## Screening crystals that contain cobalt for a target net spin moment per atom outside the frozen 4f shells

We are looking for a crystal with a net spin moment per atom outside the frozen 4f shells of 0.215 μB, give or take 0.040 μB, among 14 crystals that contain cobalt. Each candidate is calculated in turn with PBE, using VASP. The volume per atom of each candidate is known from earlier calculations:

\begin{tabular}{lr}
\hline
candidate & volume per atom (Å³) \\
\hline
Er2Co3Si5 (Ibam) & 14.65 \\
ErAl6Co6 (Immm) & 13.49 \\
PrCo4B (P6/mmm) & 12.92 \\
LaPrCo4P4 (P4/mmm) & 15.77 \\
TbCo4P2 (P4\_2/mnm) & 12.67 \\
HoTiFe8Co3 (Imm2) & 12.80 \\
DyCo4C4 (P4\_2/n) & 9.82 \\
Tb4Ga12Co (Im-3m) & 18.69 \\
HoCo6Ge6 (P6/mmm) & 13.55 \\
TmFe6Co6C6 (R-3m) & 9.48 \\
DyFe2Co2B (Cmm2) & 12.63 \\
Tm3Al6Co2 (Pmmn) & 18.10 \\
DyCo5Ni4Ge4 (I4/mcm) & 12.99 \\
Tb12FeCoBi4 (Pm) & 28.22 \\
\hline
\end{tabular}

As a guide: in earlier results for crystals that contain cobalt, a larger volume per atom usually came with a smaller net spin moment per atom outside the frozen 4f shells.

1. The calculation for Tm3Al6Co2, the first candidate, gives 0.000 μB.
2. Too low. Moving to a smaller volume per atom, we try LaPrCo4P4 (15.77 Å³), which gives 0.218 μB.

This crystal meets the target of 0.215 μB, so no further candidates need checking.